At which share of Mg replaced by Hg does the lattice parameter c of MgCdSeS (P3m1) reach 6.9651 Å, within 0.0100 Å? PET-OMat-S calculations in UPET answer this. Calculations are available only at 0, 25, 50, 75 and 100 %.

The first run, at 0 %, gives 6.8256 Å.

Because the first run, at the end of the range, gave too low a value, all remaining candidates lie on one side. The next is 25 %, with a result of 6.8980 Å.

A straight line through the last two runs reaches the target at about 48 %. The nearest available setting, 50 %, gives 6.9591 Å.

This satisfies the tolerance. No more settings are tried.